# A search among crystals that contain lanthanum for a chosen formation energy

The task here is to find, among 12 crystals that contain lanthanum, a crystal whose formation energy is −1.0803 eV/atom within 0.1000 eV/atom. Each candidate is calculated in turn with PBE in VASP. Earlier calculations provide the mean nearest-neighbour distance of every candidate. These values are collected in the following table.

```
candidate,mean nearest-neighbour distance (Å)
La3MnBr3 (Pm-3m),3.0446
LaBi (CsCl type),3.5079
LaYAl2O6 (Imm2),1.9985
La2GePbO6 (I4/m),2.0712
CsK3Li2La2Cl12 (P-4m2),2.8329
LaYCl6 (P-6),2.8756
LaSc3Si4Ge4 (C222),2.5696
La3AlGe (Pm-3m),3.0987
La2AsN (P4/mmm),2.9078
LaAgSO (P4/nmm),2.5374
Ba2LaSbO6 (R-3),2.2113
LaLu2YO6 (P-3m1),2.2237
```

Earlier results for crystals that contain lanthanum show that those with a larger mean nearest-neighbour distance mostly have a higher formation energy. We use this to guide the choice among the candidates.

We begin with LaLu2YO6, whose formation energy comes out at −3.4811 eV/atom. The result lies below the target, and we therefore turn to a crystal with a larger mean nearest-neighbour distance: La3AlGe, whose mean nearest-neighbour distance is 3.0987 Å. It gives −0.1044 eV/atom. A straight line through the last two results puts the target at a mean nearest-neighbour distance of about 2.8458 Å. Of the candidates left, CsK3Li2La2Cl12 comes nearest, at 2.8329 Å, and it gives −2.1223 eV/atom. From a straight line through the two latest results, the target should be near a mean nearest-neighbour distance of 2.9702 Å. The nearest candidate left is La2AsN, at 2.9078 Å, with a result of −1.0808 eV/atom. This is close enough to the target of −1.0803 eV/atom, so this is the crystal we set out to find.